At which pressure does the band gap of ScCu3Se3 (R-3) reach 0.903 eV, within 0.007 eV? Calculations with r2SCAN in VASP 6.6.1 answer this. Runs are possible at 0, 5, 10 and 15 GPa, and not at any setting in between.

At 0 GPa, the first run yields 1.039 eV. The search began at the edge of the available settings, where the result came out too high. This leaves one direction open, and the run with 5 GPa gives 0.993 eV.

A linear estimate from the last two results places the target near 14.8 GPa, so the next run is at 15 GPa, the closest setting. It gives 0.901 eV. This is close enough to the target to fall within the tolerance, and the search finishes with three runs.